### Finding the share of Sc replaced by Ga at which LaScTe3 (P3m1) reaches a target lattice parameter c

Finding the share of Sc replaced by Ga at which the lattice parameter c of LaScTe3 (P3m1) is 10.26 Å, within 0.01 Å, took several PBE+D3(BJ) calculations in VASP 6.6.1, which I describe below. I should add that I can only run the calculations at 0, 33.3, 66.7 and 100 % and at nothing in between.

To begin with I tried 66.7 %, which gave 10.34 Å. It was too high, and without a second point I had no idea which way to go, so I ran 100 % as well, giving 10.26 Å. Since this lies within the tolerance, the search was complete after two runs.